This search looks for the biaxial strain in the (100) plane at which the in-plane stress of GaPb2SbO6 (P4/mmm) hits 5.888 GPa to within 0.600 GPa, using PBEsol as implemented in the unnamed code. Calculations can be done at -2, -1, +1 and +2 %, and at no other setting.

The first run, at +1 %, gives 2.929 GPa. The value so far is too low. Since more stretching needs more tensile stress, the next setting to try is +2 %, which gives 5.540 GPa. That is close enough to 5.888 GPa to count, so the search ends after two runs.